For La4Ni3O8 (I4/mmm), which biaxial strain in the (100) plane brings the volume per atom to 14.37 Å³? We accept a result within 0.03 Å³. Calculations are done with MACE-MPA-0, using MACE. The available settings are -1, 0, +1 and +2 %. No other values can be run.

The first run is at -1 %. It gives 14.21 Å³.

So far the value is too low. Physics helps here: stretching a crystal usually gives it more volume. The next run therefore uses 0 % and gives 14.38 Å³.

Close enough. The search stops after two runs.